Question: which pressure gives MgTiO3 (P4mm) a mean nearest-neighbour distance of 1.863 Å, to within 0.001 Å? Runs with ABINIT at the PBEsol level settle it. We can run at 0, 2.5, 5 and 10 GPa and at no other setting.

Starting at 0 GPa, we obtain 1.874 Å. The value so far is too high. Since pressure usually brings the atoms closer together, the next setting is 5 GPa, which gives 1.868 Å.

A linear estimate from the last two runs puts the target at about 9.2 GPa, so we run the closest setting, 10 GPa, and get 1.863 Å. That is within tolerance, so no further run is needed. The search took three runs.